Screening crystals that contain tungsten for a target transverse speed of sound

The aim is to find which of 11 crystals that contain tungsten has a transverse speed of sound of 2.94 km/s, within 0.07 km/s. The transverse speed of sound is calculated with MACE-MPA-0 in MACE, one candidate at a time.

The mean atomic mass of each candidate is known beforehand and appears in the table below.

```
candidate       mean atomic mass (u)
Hf3WO8 (C2/m)                   70.6
CoNiW2 (Pmmm)                  121.3
MgZnW2O8 (P2)                   48.8
Al5InWO12 (P1)                  32.9
HfWSiC (R3m)                   100.6
HfWCN (P3m1)                    97.1
WO3 (P6/mmm)                    58.0
W2TeO9 (P-3m1)                  53.3
NbReW (Cmme)                   154.3
WSeO6 (Fm-3m)                   44.9
TaWCN (Pmm2)                    97.7
```

Among crystals that contain tungsten, a higher mean atomic mass has mostly gone together with a lower transverse speed of sound in earlier results, and the search uses this as a guide.

The first calculation, for WO3, yields a transverse speed of sound of 3.99 km/s. The result lies above the target, so the next choice is HfWSiC, with a higher mean atomic mass of 100.6 u. This gives 2.28 km/s. Joining the last two results with a straight line points to a mean atomic mass of about 84.2 u. Among those still untried, HfWCN (97.1 u) is nearest, and its result is 2.43 km/s. The result lies below the target, so the next choice is Hf3WO8, with a lower mean atomic mass of 70.6 u. This gives 2.91 km/s. This is the crystal the search was looking for, so no further candidates need to be checked.